Selection by minimum direct gap among crystals that contain tellurium

Which of 11 crystals that contain tellurium has a minimum direct gap of 1.48 eV, within 0.08 eV? To answer this, the minimum direct gap is computed for each candidate in turn, with r2SCAN+rVV10 in VASP 6.6.1. Structural relaxation preceded these calculations and was performed with PBEsol.

The candidates and their known mean atomic mass are listed below.

```
candidate,mean atomic mass (u)
TlBiTe2 (R-3m),167.14
GeTeO4 (Cmmm),44.04
Cd4Te3Se (R3m),113.93
ZnIn2Te4 (I-4),115.06
Cs2TeBr3Cl3 (R3m),82.16
In2TeS (Pmn2_1),97.32
Cd2TeSe (P-4m2),107.85
Zn2TeS (R3m),72.60
Ga2TeS2 (I4_1md),66.23
ZnCdTe2 (P3m1),108.25
Ga2Tl2Te3Se (Fmm2),126.25
```

The choice was guided by a trend found in earlier results for crystals that contain tellurium: where the mean atomic mass is higher, the minimum direct gap is mostly smaller.

1. The first candidate is Ga2Tl2Te3Se, with a calculated minimum direct gap of 0.59 eV.
2. The value falls short of the target. The next candidate therefore has a lower mean atomic mass: Cs2TeBr3Cl3, at 82.16 u, which gives 2.71 eV.
3. A straight line through the last two results puts the target at a mean atomic mass of about 107.74 u. Of the remaining candidates, Cd2TeSe comes nearest, with 107.85 u, and gives 0.93 eV.
4. From the last two results, a linear estimate gives a mean atomic mass of roughly 99.91 u. The nearest remaining candidate, In2TeS, has 97.32 u and gives 1.45 eV.

As the result lies within the tolerance, the search ended with this crystal.